For RbGeI3 (cubic perovskite), the pressure is varied until the lattice parameter a reaches 5.8383 Å within 0.0080 Å, with each run calculated by r2SCAN in the unnamed plane-wave code. At settings other than 0, 0.5, 1, 1.5 and 2 GPa, no runs could be done.

A first run at 0 GPa results in 5.9311 Å.

Up to this point the value was too high. It is known that pressure usually shortens the lattice parameters, so the search moved to 1 GPa and obtained 5.8436 Å. The difference from the target is within the tolerance, and the search was complete after two runs.